Finding the right biaxial strain in the (001) plane for a target volume per atom of FeNi2Pt3 (P2/m)

We want to find the biaxial strain in the (001) plane at which FeNi2Pt3 (P2/m) has a volume per atom of 13.57 Å³, to within 0.04 Å³. The calculations use PET-OMat-S in UPET. Calculations can be done at -1.6, -0.8, 0, +0.8 and +1.6 % and at no other settings.

Our first calculation is at 0 %, and it gives 13.23 Å³. The current value is too low. From physics, stretching a crystal usually gives it more volume, so the search moves on to +1.6 %. The result is 13.69 Å³. With the target enclosed by 0 % and +1.6 %, we pick +0.8 % from between them and get 13.54 Å³. That is within the tolerance, so the search ends here after three runs.